Which of 10 crystals of space group R-3 has a band gap of 3.92 eV, within 0.20 eV? The band gap is calculated with RPBE in GPAW, one candidate at a time. Before these calculations, the structures had been relaxed with PBE. For every candidate the mean atomic mass is known in advance. It is given in the table below.

```
candidate  mean atomic mass (u)
AlIn3O6                    46.7
AlGaO3                     28.9
La2CoNiS6                  58.8
Li2TaSbO6                  41.3
Li2TaVO6                   34.2
Li2IrOsO6                  49.2
KAsF6                      28.5
TlAsF6                     49.2
CsAsF6                     40.2
GaInO3                     46.5
```

Among crystals of space group R-3, a higher mean atomic mass has mostly gone with a smaller band gap in earlier results. The search uses this to pick candidates.

Candidate 1 is Li2IrOsO6. The calculation gives 0.00 eV. The result is too low. We move to a crystal with a lower mean atomic mass, AlGaO3 (28.9 u), which gives 3.84 eV. So this crystal meets the target 3.92 eV, and no further candidates need to be checked.